# Selection of crystals of two elements by effective hole mass

Starting from 8 crystals of two elements, candidates were calculated one by one with PBE in the unnamed code to find one with an effective hole mass of 0.5 mₑ, within 0.1 mₑ.

Earlier calculations had already given the minimum direct gap for every candidate, as shown in the following table.

| candidate | structure | minimum direct gap (eV) |
|---|---|---|
| Si5Ge3 | P-43m | 0.53 |
| Si9Ge5 | R3m | 0.82 |
| ZrO2 | Pca2_1 | 3.98 |
| MgSe | rock salt | 2.40 |
| CaSe | rock salt | 3.00 |
| SrSe | rock salt | 2.82 |
| RbBr | rock salt | 4.19 |
| MgO | rock salt | 4.46 |

Candidates were chosen using a trend seen in earlier results for crystals of two elements, where a larger minimum direct gap mostly came with a larger effective hole mass.

1. The search began with Si5Ge3, whose effective hole mass came out as 0.2 mₑ.
2. Being too low, this pointed to a crystal with a larger minimum direct gap. The choice was Si9Ge5, with 0.82 eV, and it gave 0.2 mₑ.
3. The result was below the target, and the next candidate was chosen with a larger minimum direct gap. This was SrSe (2.82 eV), which gave 0.4 mₑ.

This crystal met the target of 0.5 mₑ and was therefore the one sought.